The task is to find, among 13 crystals that contain titanium, a crystal whose formation energy is −3.2675 eV/atom, within 0.1000 eV/atom. Each candidate is calculated in turn with MACE-MPA-0 as implemented in MACE. For each candidate, the mean nearest-neighbour distance from earlier calculations is given in the table below.

```
candidate,structure,mean nearest-neighbour distance (Å)
TiTaVSi6,P2,2.5187
NaTi2PC,P4mm,2.2597
Ba4TiRuSn2O12,I4/mmm,2.2011
Sc2TiBiO6,R3,2.0530
ZrHfTi2Mo2N6,Pm,2.1069
Ti2ZnAg,P4/mmm,2.7989
ZrTiO4,P2/c,1.9690
TiAl2Rh,P4/mmm,2.7418
ZrTiGe4O12,C2,1.7802
HfTiMoC,P6_3mc,2.3210
TiCu,NiAs type,2.4903
BaSrZrTiO6,P4_2/m,2.1739
TiNi3,Cu3Au type,2.5524
```

Earlier results for crystals that contain titanium show that those with a larger mean nearest-neighbour distance mostly have a higher formation energy. This tendency guides the choice among the candidates. We start with Sc2TiBiO6, which gives −2.9057 eV/atom. Because this is too high, the search moves to ZrTiO4, a crystal with a smaller mean nearest-neighbour distance of 1.9690 Å. Its result is −3.3367 eV/atom. This value agrees with the target of −3.2675 eV/atom within the tolerance, so this crystal is the one looked for.